Calculations at the CHGNet 0.3.0 level in the chgnet package are used here to find at which share of P replaced by S the lattice parameter a of MoP (WC type) equals 3.237 Å, within 0.001 Å. We can run the calculations at 0, 5.56, 12.5 and 25 %, and at no other settings.

The first run, at 25 %, gives 3.223 Å. Too low at the extreme setting means the remaining settings are all on one side. The next run uses 12.5 % and returns 3.228 Å. The last change moved toward the target without reaching it, and 5.56 %, further on, gives 3.237 Å. This lies within the tolerance, so the search ends here.

In the table that follows, each run described so far is listed in the order in which it was made.

| share replaced (%) | a (Å) |
|---|---|
| 25 | 3.223 |
| 12.5 | 3.228 |
| 5.56 | 3.237 |